Which biaxial strain in the (100) plane gives RuP2 (Pnnm) the strain normal to the plane I wanted

To find the biaxial strain in the (100) plane that brings the strain normal to the plane of RuP2 (Pnnm) to 2.056 % (within 0.200 %), I ran a series of PBEsol calculations in VASP. My runs are limited to -3, -1.5, +1.5 and +3 %, with nothing in between.

At +3 % the first calculation gives −1.897 %.

The current value is too low. I went to +1.5 % because a crystal that is stretched in a plane usually gets thinner across it, and that run returned −0.966 %.

A straight line through the last two runs reaches the target at about −3.4 %. The nearest setting I can use is −3 %, which gives 2.061 %.

That meets the target within the tolerance, after three runs.

The table below lists all of these runs in the order I ran them.

| strain (%) | normal strain (%) |
|---|---|
| 3 | −1.897 |
| 1.5 | −0.966 |
| −3 | 2.061 |